Selecting the strain along [010] under uniaxial stress for a given transverse strain in TiNb2VO8 (Cm)

The aim is to determine the strain along [010] under uniaxial stress at which the transverse strain of TiNb2VO8 (Cm) reaches 0.3 % to within 0.1 %. The question is addressed through calculations with PBEsol in VASP 6.6.1. Runs were possible at -1.5, -0.75, +0.75 and +1.5 % only, and the discussion below is confined to these settings.

At -1.5 %, the initial calculation yields a value of 0.6 %.

At +0.75 %, the calculation gives -0.3 %. This setting was selected because the preceding value was too high and because a crystal that is stretched in one direction usually shrinks across it.

From the last two runs, a linear estimate gives about -0.75 %. Of the available settings, -0.75 % lies closest, and it yields 0.3 %.

With this result, the target of 0.3 % is met within the tolerance, and the search concludes after three runs.